Searching crystals of space group R-3 for a target minimum direct gap

The task is to find a crystal with a minimum direct gap of 3.0 eV, within 0.2 eV, among 8 crystals of space group R-3. Calculations run one by one with r2SCAN in VASP 6.6.1. The input structures had been relaxed with PBEsol first. The table lists the mean atomic mass of all candidates, known beforehand.

\begin{tabular}{lr}
\hline
candidate & mean atomic mass (u) \\
\hline
AlGaSe3 & 66.7 \\
Al3GaSe6 & 62.4 \\
ZrMnO3 & 38.8 \\
Li16Ta2As8O & 40.3 \\
KNbO3 & 36.0 \\
MgCdC2O6 & 25.7 \\
Li8SnO6 & 18.0 \\
Li8GeO6 & 14.9 \\
\hline
\end{tabular}

For crystals of space group R-3, earlier results link mean atomic mass and minimum direct gap. A higher mean atomic mass mostly means a smaller minimum direct gap. The next candidate is chosen on that basis.

Starting candidate: Li16Ta2As8O, with 2.1 eV. The result is below the target. KNbO3 has a lower mean atomic mass (36.0 u) and is tried next. It gives 4.4 eV. A straight line through the last two results puts the target at a mean atomic mass of about 38.6 u. ZrMnO3 comes nearest among those left, at 38.8 u. It gives 2.9 eV. This is the crystal that was looked for. The search ends here.